There are 14 crystals that contain zinc to choose from. The aim is a longitudinal speed of sound of 3.4 km/s, within 0.1 km/s. Candidates are calculated one after the other with PET-OMat-S in UPET 0.3.1. The mean atomic mass of all candidates is already available. It is listed below.

| candidate | mean atomic mass (u) |
|---|---|
| Zn2TeSe (P4/mmm) | 84.3 |
| LiLu2ZnIn2 (P-6m2) | 108.6 |
| Mg3Zn3Ga4N8 (C2) | 36.7 |
| ZnAg2SiSe4 (I-4) | 78.1 |
| MgZn3Se4 (Pm-3m) | 67.0 |
| ZnNi2Re (Pmmm) | 92.2 |
| ZnBe3Se2S2 (R3m) | 39.3 |
| MgZnCd2Se4 (Amm2) | 78.8 |
| ScZnSi (P-6m2) | 46.1 |
| ZnCu2GeSe4 (I-4) | 72.6 |
| ZnCdO2 (P-4m2) | 52.4 |
| ZnSnN2 (P-4m2) | 53.0 |
| HfZn2Ga (P4/mmm) | 94.7 |
| ZnHgS2 (P6_3mc) | 82.5 |

We use a rule from earlier results for crystals that contain zinc. In these crystals, the longitudinal speed of sound mostly falls as the mean atomic mass rises. So a higher mean atomic mass points to a lower longitudinal speed of sound. ZnSnN2 is the first candidate. It gives a longitudinal speed of sound of 5.9 km/s. The value is too high. We therefore choose a crystal with a higher mean atomic mass. That crystal is LiLu2ZnIn2, with 108.6 u. It gives 3.4 km/s. This is within the tolerance of the target. This crystal is the one we were looking for.